Which of 9 crystals of space group Fm-3m has a minimum direct gap of 4.969 eV, within 0.100 eV? We calculate the minimum direct gap with r2SCAN in GPAW, one candidate at a time.

The table lists the formation energy of every candidate, taken from earlier calculations.

| candidate | formation energy (eV/atom) |
|---|---|
| Rb3Bi | -0.47 |
| Cs2TeCl6 | -1.54 |
| YF3 | -4.20 |
| Sr2FeH6 | -0.58 |
| Cs2PtBr6 | -1.37 |
| Tl2SnF6 | -2.43 |
| Cs2NaSbCl6 | -1.80 |
| Ba2VInO6 | -2.66 |
| Sr2ZrSnO6 | -3.03 |

The choice follows a trend seen in earlier results for crystals of space group Fm-3m. Those with a higher formation energy mostly have a smaller minimum direct gap.

1. We begin the search with Sr2FeH6 and obtain 1.883 eV.
2. That is too low, so we turn to a crystal with a lower formation energy: Tl2SnF6, with -2.43 eV/atom. It gives 4.900 eV.

This is the crystal we are looking for, so the search stops here.